# Target mean nearest-neighbour distance for Sc2O3 (R-3c) through adjustment of the share of Sc replaced by Ga

We want to find the share of Sc replaced by Ga at which Sc2O3 (R-3c) has a mean nearest-neighbour distance of 1.935 Å, give or take 0.003 Å. The runs use r2SCAN in the unnamed plane-wave code. For this question the available settings are 0, 37.5, 50, 75 and 100 %. Intermediate values cannot be run.

We start at 100 % and obtain 1.925 Å.

Because the first run already sat at the end of the range and came out too low, every remaining setting lies on one side of it. We therefore continued with 75 % and obtained 1.941 Å. Settings 75 % and 100 % bracket the target of 1.935 Å, but neither result lies within the tolerance, and there is no available setting between them. The best we can report is 75 %, which gave 1.941 Å. Linear interpolation between the two places the target at about 84 %.